Which strain along [001] under uniaxial stress gives ZrO2 (Pca2_1) the right band gap

Here we're looking for the strain along [001] under uniaxial stress that gives ZrO2 (Pca2_1) a band gap of 3.89 eV, within 0.01 eV. The calculations are done with BLYP in Quantum ESPRESSO. The atomic positions and cells were relaxed with PBE first. Keep in mind that the choices are -1.6, -0.8, 0, +0.8 and +1.6 %. We can't do a run at any other setting.

The first run, at +1.6 %, gives 3.83 eV. Too low on the first try, and that was at the end of the range, so there is nothing further in that direction. We go to +0.8 %, which comes out at 3.87 eV. That moved us toward the target but not all the way, so we push on to 0 %. It gives 3.89 eV. So we're within the tolerance, and that ends the search.